# Adjustment of the biaxial strain in the (0001) plane for a chosen band gap of ZrHfSeS3 (P3m1)

I searched for the biaxial strain in the (0001) plane at which the calculated band gap of ZrHfSeS3 (P3m1) equals 1.73 eV within 0.02 eV. All runs used HSE06@PBE in GPAW. All structures had first been relaxed using PBE+D3(BJ). Only a fixed set of settings could be run, namely 0, +1.2, +2.4 and +3.6 %.

A first run at 0 % resulted in 1.25 eV.

Since the first result, taken at the outermost setting, was too low, only one direction was left to explore. The next run used +1.2 % and returned 1.45 eV.

A straight line through the last two runs reaches the target at about +2.9 %. The nearest available setting is +2.4 %, and it gave 1.64 eV.

That step moved toward the target without reaching it. The next run, further on at +3.6 %, gave 1.73 eV.

Since this value lies within the tolerance, no further runs were needed, and the search took four runs in total.